Using share of Mn replaced by V to steer Mn3GaCo4 (I4/mmm) toward a chosen net spin moment per atom

This search concerns Mn3GaCo4 (I4/mmm): which share of Mn replaced by V gives a net spin moment per atom of 0.85 μB, within 0.04 μB? Each run is an r2SCAN calculation in VASP 6.6.1. The settings available for the runs are 0, 66.7, 83.3 and 100 %, and no others.

First setting: 0 %. Result: 1.52 μB. The value from the first run, made at the extreme setting, is too high. With only one direction left, we take 83.3 % next. The result is 0.87 μB. That is within the tolerance, and the search ends after two runs.